**The strain along [111] under uniaxial stress at which Ba2TaBiO6 (Fm-3m) reaches a target volume per atom**

We ask at which strain along [111] under uniaxial stress the volume per atom of Ba2TaBiO6 (Fm-3m) reaches 15.95 Å³, within 0.01 Å³. We answer this with AM05 calculations in Quantum ESPRESSO. Calculations are available only at 0, +1, +2 and +3 %.

The first run, at 0 %, gives 15.91 Å³.

The result to date is too low. The next step follows from the fact that stretching a crystal usually gives it more volume. Setting +1 % gives 15.95 Å³.

This agrees with the target within the tolerance, and the search ends.